Mn3Ge (P6_3/mmc): pressure required for a given density of states near the Fermi level

The question was at which pressure the density of states near the Fermi level of Mn3Ge (P6_3/mmc) would be 1.334 states/eV per atom, with a tolerance of 0.004 states/eV per atom. It was answered by runs with SOGGA in VASP. Only the settings 0, 4, 8, 12 and 16 GPa were open to calculation.

The first run, at 0 GPa, gave 1.250 states/eV per atom. At the outermost setting, the first run had returned a value below the target. The search continued on the one remaining side with 8 GPa, which gave 1.293 states/eV per atom. From the last two runs, a linear estimate placed the target at roughly 15.6 GPa. The nearest setting available was 16 GPa, which gave 1.332 states/eV per atom. This lay within the tolerance, and no further settings were tried.